At what share of Tl replaced by Zn does the lattice parameter a of Li2MgTl (Heusler) reach 6.651 Å, within 0.003 Å? Calculations with PBEsol in VASP answer this. Calculations can be run at 0, 6.25, 12.5 and 25 % and at no other settings.

At 25 %, the first result is 6.612 Å. The search began at the end of the range. That first value was too low. So the remaining settings all lie on one side. Next comes 6.25 %, which gives 6.649 Å. That is within the allowed distance from 6.651 Å. The search is complete.